Which of the crystals that contain zinc has the wanted bulk modulus

Goal: a bulk modulus of 68.69 GPa, with a tolerance of 0.80 GPa. Candidates: 12 crystals that contain zinc. Method: Stillinger-Weber in LAMMPS, one crystal per run.

For each candidate, earlier calculations have already given the mean nearest-neighbour distance:

| candidate | structure | mean nearest-neighbour distance (Å) |
|---|---|---|
| ZnCd3Te3S | Amm2 | 2.63 |
| ZnCd2HgS4 | Amm2 | 2.44 |
| ZnCdHg4Se6 | Cm | 2.56 |
| ZnCd3HgTe5 | P1 | 2.74 |
| Zn3CdTe2SeS | Pmm2 | 2.50 |
| Zn2Cd3Te3S2 | R3m | 2.56 |
| Zn3Cd2HgS6 | P1 | 2.39 |
| Zn3HgTe3Se | R3m | 2.61 |
| Zn2Hg2SeS3 | Pm | 2.42 |
| Zn2Cd2SeS3 | Cm | 2.43 |
| ZnHg4Se5 | R3m | 2.57 |
| Zn4Te3Se | Pmm2 | 2.55 |

In earlier results on crystals that contain zinc, mean nearest-neighbour distances and bulk moduli mostly move in opposite directions: a larger mean nearest-neighbour distance, a lower bulk modulus. That guides the choice.

First up: Zn2Cd3Te3S2. Result: 57.38 GPa. To bring the value up, the next candidate has a smaller mean nearest-neighbour distance: ZnCd2HgS4 (2.44 Å). It returns 65.95 GPa. The last two points suggest, on a straight line, a mean nearest-neighbour distance of about 2.40 Å. With 2.39 Å, Zn3Cd2HgS6 is the closest remaining choice, giving 69.94 GPa. A straight line through the last two results puts the target at a mean nearest-neighbour distance of about 2.41 Å. Closest among those left is Zn2Hg2SeS3 (2.42 Å), which gives 72.05 GPa. The rule of thumb fails for Zn2Hg2SeS3, whose result drifted from the target. More than mean nearest-neighbour distance is at work. To bring the value down, the next candidate has a larger mean nearest-neighbour distance: Zn2Cd2SeS3 (2.43 Å). It returns 68.43 GPa. This is the crystal that was looked for.